### Ti4Pb2O9F2 (C2/m): effective hole mass against biaxial strain in the (010) plane

Question: at which biaxial strain in the (010) plane does the effective hole mass of Ti4Pb2O9F2 (C2/m) reach 2.40 mₑ, within 0.09 mₑ? We answer this with PBEsol calculations in GPAW 26.7.0. The list of possible settings is fixed: -2, -1, 0, +1 and +2 %. Runs at other settings are not possible.

The first run, at 0 %, gives 2.10 mₑ. The value is below the target. To find the direction, a second run is made at +2 %. The result is 3.40 mₑ. The target lies between the results at 0 % and +2 %. So the next run is at +1 %, between them. It gives 2.57 mₑ. None of the available settings hits the target of 2.40 mₑ. It sits between the results for the adjacent settings 0 % and +1 %. Both are outside the tolerance. Of the two, +1 % is closer, with 2.57 mₑ. Linear interpolation reaches the target at about +0.6 %.